Searching crystals that contain gallium for a target degree of spin polarisation near the Fermi level

The target is a degree of spin polarisation near the Fermi level of 9.0 %, within 1.0 %. There are 9 crystals that contain gallium to choose from. Candidates are calculated one by one, using rSCAN in VASP 6.6.1. These calculations used fixed structures. They had been relaxed earlier with PBEsol. The table below shows the known mean atomic mass of each candidate.

```
candidate           mean atomic mass (u)
VGa3 (Pm-3n)                          65
GdGa (Cmcm)                          113
AlGaCoPd (P4mm)                       66
GdGa (CsCl type)                     113
Mn6GaSnC2 (P4/mmm)                    54
GdGa (R-3m)                          113
Mn4AlGa3 (Pmmm)                       57
Mn3GaCo3Ge (P4mm)                     60
Mn3Ga (I4/mmm)                        59
```

Earlier results cover crystals that contain gallium. In them, the degree of spin polarisation near the Fermi level is mostly lower where the mean atomic mass is higher. This helps decide which candidate to try.

1. The first candidate is Mn6GaSnC2. Its degree of spin polarisation near the Fermi level comes out at 35.3 %.
2. The value is too high. The next crystal, GdGa (Cmcm), has a higher mean atomic mass: 113 u. It gives 8.5 %.

This is the crystal we were looking for.